Search over the isotropic strain for a specified width of the top valence band in BN (wurtzite)

For BN (wurtzite), we look for the isotropic strain giving a width of the top valence band of 5.16 eV, accepting results within 0.02 eV. The calculations use PBE in the unnamed plane-wave code. Only the settings 0, +0.6, +1.2, +1.8, +2.4 and +3 % are available for runs in this workflow.

The first run, at 0 %, gives 5.37 eV. The first run used a setting at the end of the available range, and its result was too high. Only settings on one side therefore remain, and the next to try is +1.2 %, which gives 5.17 eV. The result is close enough to 5.16 eV, and the search stops here after two runs.